The aim here is to find at which pressure the density of Co2Cu (I4/mcm) comes to 8.97 g/cm³, within 0.03 g/cm³. I answer this with PBE calculations in VASP. Calculations can be carried out only at the following settings: 0, 3, 6, 9 and 12 GPa.

The initial calculation at 0 GPa resulted in 8.43 g/cm³. The value obtained so far was too low. Since pressure raises the density, I chose 3 GPa as the next setting, which gave 8.59 g/cm³. From a linear estimate through the last two points, the target should lie at roughly 10.1 GPa. I chose 9 GPa as the nearest available setting, which gave 8.86 g/cm³. A linear estimate from the last two runs places the target near 11.4 GPa. I therefore ran at 12 GPa, the closest setting available, and obtained 8.99 g/cm³. This lies within the tolerance around the target of 8.97 g/cm³, so I ended the search after four runs.